### Target surface energy for As3P (R-3m): search over thickness of a film with (10-11) faces

Using VASP with PBEsol, we vary the thickness of a film with (10-11) faces for As3P (R-3m) until its surface energy comes to 0.386 J/m², within 0.004 J/m². Calculations can be done at 5.4, 10.8, 16.2 and 21.7 Å only, which sets the resolution of the answer.

The search begins at 5.4 Å, which gives 0.300 J/m². Run one was made at the edge of the available settings. Its value was too low, which leaves settings on one side only. Setting 16.2 Å comes next and gives 0.349 J/m².

Going further in the same direction, the run at 21.7 Å gives 0.386 J/m². This is within the tolerance, so the search stops here.